Target: an effective hole mass of 1.457 mₑ, within 0.070 mₑ. The candidates are 15 crystals that contain indium. Their effective hole mass is calculated one by one with PBEsol in VASP. Earlier calculations supply the band gap. The table gives it for every candidate.

| candidate | band gap (eV) |
|---|---|
| In2Ge2O7 (Fd-3m) | 1.310 |
| La3In4BiO12 (Pm) | 2.870 |
| Al3Ga2In3As6P2 (Pm) | 0.737 |
| YGa2InO6 (R32) | 1.959 |
| Al3In3SbAs3P2 (P31m) | 0.720 |
| Li2ScInO4 (I-4m2) | 2.955 |
| Al3InAs4 (R3m) | 0.918 |
| InAg6AuS4 (R-3) | 0.529 |
| Y4AlGaIn4N10 (P2/m) | 1.355 |
| AlGaIn2Se4 (Pm) | 0.723 |
| CsInS3 (P2_1/c) | 2.017 |
| GaIn3P4 (Amm2) | 0.542 |
| Sc2AlIn3N6 (Pmm2) | 0.903 |
| RbInBrCl (P4mm) | 2.423 |
| Sc2InBN4 (R-3m) | 1.147 |

The candidates are crystals that contain indium. For such crystals that contain indium, earlier results link a larger band gap with a larger effective hole mass in most cases. The choice relies on this link.

The opening candidate is La3In4BiO12, with a result of 2.603 mₑ.

The result is above the target. So a crystal with a smaller band gap comes next: Y4AlGaIn4N10, at 1.355 eV. It yields 0.661 mₑ.

A straight line through the last two results puts the target at a band gap of about 1.976 eV. Of the remaining candidates, YGa2InO6 comes nearest, at 1.959 eV. It gives 1.486 mₑ.

The match is found. The search ends here, after three runs.